To find which of 9 crystals that contain hydrogen reached a band gap of 4.2 eV, within 0.1 eV, candidates were calculated singly with PBE+D4 in VASP 6.6.1.

Each candidate's mean atomic mass was already available and is listed below.

```
candidate  structure  mean atomic mass (u)
MgH2          rutile                  8.77
ZnH2O2         P-3m1                 19.88
MgZnH4O4        C2/m                 15.77
Sr2HN           R-3m                 47.56
NaHF2           R-3m                 15.50
MgH2O2         P-3m1                 11.66
NaH        rock salt                 12.00
LiHO          P4/nmm                  7.98
AgHF2           R-3m                 36.72
```

Earlier results for crystals that contain hydrogen showed that those with a higher mean atomic mass mostly had a smaller band gap, and this guided the choice.

First came NaH, and its band gap turned out to be 3.8 eV. The result fell short, so a crystal with a lower mean atomic mass came next. MgH2, at 8.77 u, gave 3.7 eV. MgH2 went against the rule of thumb and moved the result away from the target. Other factors besides the mean atomic mass were at work, and the search continued. Since the value was below the target, LiHO was tried next, with a lower mean atomic mass of 7.98 u. The result was 4.2 eV. That was close enough to 4.2 eV, so this crystal was the one the search had been looking for. It took three runs.